Which of 9 sheets that contain selenium has an electron affinity of 5.09 eV, within 0.10 eV? To find out, the electron affinity is calculated with r2SCAN in GPAW, one candidate at a time. The atomic positions and cell shapes were taken from PBEsol relaxations done beforehand.

Earlier calculations supply one number per candidate, the band gap:

```
candidate,band gap (eV)
Zr2SeS3,1.05
Hf2SeS3,1.14
Sc2Se3,1.70
GeSeS,0.26
Ti2SeS3,0.66
Sn2SeS,1.24
Zr2Hf2Se5S3,0.87
MgAl2Se4,1.97
InSe,2.12
```

Earlier results for sheets that contain selenium show that those with a larger band gap mostly have a smaller electron affinity. This guides the choice of the next candidate.

For Zr2SeS3, the first candidate, the result is 5.30 eV. The result lies above the target. We move to a crystal with a larger band gap, Hf2SeS3 (1.14 eV), and get 5.12 eV. The value lies within the tolerance, which makes this crystal the answer to the search.